Here is a search problem. Which of these 15 crystals that contain iron has a net spin moment per atom of 2.19 μB to within 0.07 μB? We answer it with VASP at the SCAN level, one candidate after another. All crystal structures were first relaxed with r2SCAN, and the calculations were then done on those structures. For each candidate, the density of states near the Fermi level is known from earlier calculations and is shown in the table.

\begin{tabular}{lrr}
\hline
candidate & structure & DOS within 0.2 eV of the Fermi level (states/eV per atom) \\
\hline
FeCo2Pb & Heusler & 0.180 \\
FeRuBi2O6 & C2/m & 0.303 \\
Sc2FeRuO6 & C2/m & 0.246 \\
LiFeSb & P4/nmm & 0.478 \\
MnFeP & P-62m & 0.290 \\
Sr2TaFeO6 & P4/mmm & 0.145 \\
NbFePb2O6 & P4/mmm & 0.117 \\
Al2FeRuO6 & C2/m & 0.351 \\
Fe3Co2Ni & P4/mmm & 0.850 \\
MnFeBi & P-62m & 0.668 \\
ZnFeCo2 & Heusler & 0.927 \\
LaAl2FeO6 & P4/mmm & 0.095 \\
FeCoPdPt & Pmmm & 0.448 \\
MnFeAs & P-62m & 0.301 \\
Ba2NbFeO6 & P4/mmm & 0.150 \\
\hline
\end{tabular}

Among crystals that contain iron, a higher density of states near the Fermi level has mostly gone with a larger net spin moment per atom in earlier results, which tells us where to look.

The first candidate is FeCoPdPt. Its net spin moment per atom comes out as 1.51 μB. Since the result is too low, MnFeBi comes next. Its density of states near the Fermi level of 0.668 states/eV per atom is higher. The calculation gives 2.19 μB. So this crystal is the one we were looking for.